The question: which of 13 crystals that contain silver has a shear modulus of 32.1 GPa, within 2.0 GPa? We calculate the shear modulus with r2SCAN in the unnamed code, one candidate at a time. For reference, these are the volumes per atom of the candidates from earlier calculations.

```
candidate           volume per atom (Å³)
MgAg (CsCl type)                   18.05
InAg2Au (P-3m1)                    18.91
YMgAg (P-62m)                      23.46
LiTa2AgO6 (R32)                    11.48
AgNbO3 (Fd-3m)                     14.12
Ca2GaAgSe4 (I-42m)                 29.98
TlAgTe (Pnma)                      28.51
AgAuSn2 (P-3m1)                    23.18
CaMgGaAgSe4 (I-4)                  27.63
Sc2Ag2TeSe3 (Fmm2)                 29.05
TaAgPtRu (F-43m)                   15.72
ZnAg (CsCl type)                   15.47
Al3CuAg (P3m1)                     16.07
```

The choice is guided by earlier results for crystals that contain silver, in which those with a larger volume per atom mostly have a lower shear modulus.

Our first calculation, for Sc2Ag2TeSe3, gives 8.2 GPa. The value is too low. Going to a smaller volume per atom, the next candidate is AgAuSn2 at 23.18 Å³, giving 20.8 GPa. Drawing a straight line through the two latest results, we expect the target near a volume per atom of 17.92 Å³. We take MgAg (18.05 Å³) and get 31.1 GPa. Close enough to 32.1 GPa. This crystal is the one we were after.